Tuning the mean nearest-neighbour distance of MnS (R-3m) through the biaxial strain in the (0001) plane

At what biaxial strain in the (0001) plane does the mean nearest-neighbour distance of MnS (R-3m) come to 2.5660 Å, within a tolerance of 0.0010 Å? This is settled by calculations at the PBE level in VASP. Calculations are, however, available only at -2.25, -1.5, -0.75 and 0 %, so the answer must be drawn from these settings alone.

At -2.25 %, the calculation yields 2.5433 Å. Because stretching a crystal usually moves its atoms apart, a value that is too low indicates which side of the range to explore. The next run, at -0.75 %, yields 2.5579 Å. Drawing a straight line through the two most recent results, one expects the target at roughly +0.08 %. At 0 %, the nearest available setting, the value is 2.5655 Å. This agrees with the target of 2.5660 Å to within the tolerance, and the search ends after three runs.

For reference, every run is gathered in the following table, arranged in the order in which it was made.

| strain (%) | mean nearest-neighbour distance (Å) |
|---|---|
| -2.25 | 2.5433 |
| -0.75 | 2.5579 |
| 0 | 2.5655 |